The question is which of 9 films with (001) faces has an electron affinity of 5.093 eV, to within 0.100 eV. The electron affinity is calculated for one candidate at a time with GPAW at the HSE06@PBE level. The geometries used here are those obtained from an earlier relaxation with PBE.

The table below lists the band gap of each candidate, taken from calculations carried out previously.

```
candidate	crystal structure	film	band gap (eV)
SnSe2(001)	Fd-3m	8.3 Å	1.02
PbS(001)	rock salt	9.0 Å	1.46
MgO(001)	rock salt	4.3 Å	4.83
TaNO(001)	P2_1/c	5.1 Å	3.06
AlPO4(001)	P2_1	13.5 Å	6.38
ZrSO(001)	P2_13	8.6 Å	3.25
BaO2(001)	I4/mmm	13.8 Å	4.07
SrTe2(001)	Pa-3	4.0 Å	2.22
BiSeCl(001)	Pnma	11.7 Å	2.35
```

Among films with (001) faces, a larger band gap has generally gone together with a smaller electron affinity in earlier results. The search makes use of this.

First in line is AlPO4(001), with a calculated electron affinity of 2.845 eV. As the result falls short of the target, the next candidate should have a smaller band gap. TaNO(001), with 3.06 eV, yields 4.059 eV. This is too low, so a crystal with a smaller band gap is taken next: PbS(001), whose band gap is 1.46 eV. It gives 3.405 eV. Against expectation, PbS(001) lies further from the target than before, which shows that the band gap alone does not decide the outcome. We proceed with the search. The next candidate, SnSe2(001), has a smaller band gap, namely 1.02 eV, since the last result was too low. Its value is 5.158 eV. The target of 5.093 eV is matched to within the tolerance, and the search among the crystals stops here.